## Identifying a crystal with a specified volume per atom among crystals that contain magnesium

We sought the crystal among 10 crystals that contain magnesium whose volume per atom is 19.93 Å³, within 0.50 Å³. The volume per atom was calculated for one candidate at a time with PET-MAD-S 1.6 in UPET 0.3.1.

The mean atomic mass of each candidate is already known and is listed below.

| candidate | structure | mean atomic mass (u) |
|---|---|---|
| MgSiN2 | P3m1 | 20.10 |
| MgZn | Amm2 | 44.84 |
| Mg2CuSn | F-43m | 57.72 |
| MgZn3HgSe5 | R3m | 81.59 |
| MgPbS2 | R3m | 73.91 |
| MgZn2 | cubic Laves | 51.69 |
| MgZrInRu | P4mm | 82.85 |
| LaYMgO4 | I4mm | 45.16 |
| MgZn3PbS5 | R3m | 58.79 |
| Mg3SbAs | P2/m | 53.92 |

In earlier results for crystals that contain magnesium, crystals whose mean atomic mass is higher mostly have a larger volume per atom. We rely on this trend when selecting candidates. We started with LaYMgO4, which gave 12.64 Å³. The value was too low. The next candidate, MgPbS2, has a higher mean atomic mass of 73.91 u, and it gave 28.30 Å³. A straight line through the last two results puts the target at a mean atomic mass of about 58.54 u. Of the remaining candidates, MgZn3PbS5 comes nearest, at 58.79 u, and it gave 22.58 Å³. From the last two results, a linear estimate puts the target at a mean atomic mass of roughly 51.79 u. Among those left, MgZn2 is nearest with 51.69 u. It yielded 15.98 Å³. A linear estimate from the last two results places the target near a mean atomic mass of 55.94 u. The closest remaining candidate is Mg2CuSn (57.72 u), which gave 18.95 Å³. After five runs, no candidate met the search criterion. The values obtained, together with the selection rule, place the mean atomic mass of the sought crystal between 57.72 u and 58.79 u. No remaining untested crystal has a mean atomic mass in that range. The nearest value, 18.95 Å³, was obtained for Mg2CuSn.